Using PBEsol in VASP 6.6.1, we determined the share of Ba replaced by Sr required for the electronic permittivity of BaO (rock salt) to equal 4.14 within 0.02. Runs are available at 0, 25, 50, 75 and 100 % and at no other settings.

The search started at 75 %, where the value obtained was 4.00.
With the value too low and only one run available, the direction was uncertain, so a second calculation was carried out at 50 %. It gave 4.10.
The value moved towards the target without reaching it. A further calculation at 25 % returned 4.19.
No setting met the tolerance. The target of 4.14 lies between the results for 25 % and 50 %, which are neighbouring settings, but neither result is close enough. The nearer of the two is 50 %, with 4.10, and linear interpolation between them places the target at about 39 %.

The table below lists all runs described above in the order in which they were carried out.

| share replaced (%) | electronic relative permittivity |
|---|---|
| 75 | 4.00 |
| 50 | 4.10 |
| 25 | 4.19 |